# Search over number of layers for the electron affinity of WMoS4 (Pmma)

The aim was an electron affinity of 4.03 eV for WMoS4 (Pmma), with a tolerance of 0.01 eV, reached by varying the number of layers. All runs were done in GPAW at the PBE+D3(BJ) level. Runs were available for 1, 2, 3 and 4 layers, and only for these.

The run at 4 layers came first and yielded 4.30 eV. The value from the first run was too high. That run had used an extreme setting, so all remaining settings lay on one side of it, and 3 layers came next, giving 4.26 eV. A further step in the same direction, to 2 layers, gave 4.19 eV. The last step went the right way but not far enough, so 1 layer, further on, was run next. It gave 4.03 eV. With this the target of 4.03 eV was met within the tolerance, and the search stopped.

The table below lists each run described above, in chronological order.

| layers | electron affinity (eV) |
|---|---|
| 4 | 4.30 |
| 3 | 4.26 |
| 2 | 4.19 |
| 1 | 4.03 |